The question was at which share of S replaced by Te the mean nearest-neighbour distance of In2S3 (single layer) reached 2.9022 Å, within 0.0200 Å. We answered it with PET-OMAD-S calculations in UPET. Runs were possible only at 0, 16.7, 66.7, 83.3 and 100 %.

A first run at 0 % came out at 2.5710 Å.

The first run had used the setting at one end of the range. Its result was too low. Only settings on one side were left. The next was 16.7 %. It gave 2.5957 Å.

The result improved but did not reach the target. At 66.7 %, further along, we got 2.8366 Å.

A straight line through the last two runs reached the target at about 80 %. The nearest available setting was 83.3 %. It gave 2.8395 Å.

The last step went the right way but not far enough. The next run was at 100 %. It gave 2.9099 Å.

That fell within the tolerance. No further run was needed.

By interpolation, exactly 2.9022 Å corresponded to about 98.2 %.